Which of 12 films with (010) faces reaches an ionisation energy of 5.4 eV, within 0.1 eV? To answer this, I computed the ionisation energy of one candidate at a time with LDA in VASP. Earlier calculations provide the mean nearest-neighbour distance for each of the candidates. These values are collected in the table below.

```
candidate	crystal structure	film	mean nearest-neighbour distance (Å)
Sb4Te3Se3(010)	Cm	4.1 Å	2.6308
Al3Sb2As(010)	Imm2	19.0 Å	2.5172
Li3Zn2SbO6(010)	C2/m	4.5 Å	1.9293
Os2P2NCl(010)	Pc	5.6 Å	2.0079
SnSiO4(010)	Cmmm	12.8 Å	1.8365
LaYO3(010)	P2_1/m	5.6 Å	2.1844
SiO2(010)	Cc	4.3 Å	1.6266
LaYSc2O6(010)	Cm	3.4 Å	2.0061
Al2Ga2InAs5(010)	Imm2	8.1 Å	2.4404
Si2GeN4(010)	P2_1/m	7.4 Å	1.6991
Si2N2O(010)	Cmc2_1	5.5 Å	1.6283
ScInCu2O4(010)	C2/m	8.1 Å	1.8628
```

For films with (010) faces, previous results indicate that the ionisation energy is mostly lower when the mean nearest-neighbour distance is larger. This guided my selection.

The search opened with Sb4Te3Se3(010), which yielded 5.0 eV. That is too low. Moving to a smaller mean nearest-neighbour distance, I calculated Al2Ga2InAs5(010), whose mean nearest-neighbour distance is 2.4404 Å, and found 5.2 eV. Drawing a straight line through the two most recent points, I expect the target at a mean nearest-neighbour distance of roughly 2.2500 Å. I therefore calculated LaYO3(010), whose mean nearest-neighbour distance of 2.1844 Å is the closest left, and obtained 4.1 eV. With LaYO3(010), the value went the wrong way, despite the rule of thumb. I conclude that the mean nearest-neighbour distance is not all that counts, and I continued with the remaining candidates. Since the result is below the target, the next candidate was SnSiO4(010), with a smaller mean nearest-neighbour distance of 1.8365 Å. This gave 7.6 eV. A linear estimate from the last two results places the target near a mean nearest-neighbour distance of 2.0552 Å. The nearest remaining candidate is Os2P2NCl(010), with 2.0079 Å, which gave 5.0 eV. A straight line through the last two results puts the target at a mean nearest-neighbour distance of about 1.9815 Å. Of the remaining candidates, LaYSc2O6(010) comes closest, at 2.0061 Å, and it gave 5.4 eV. This matches the target of 5.4 eV within the tolerance, so the search ended here after six runs.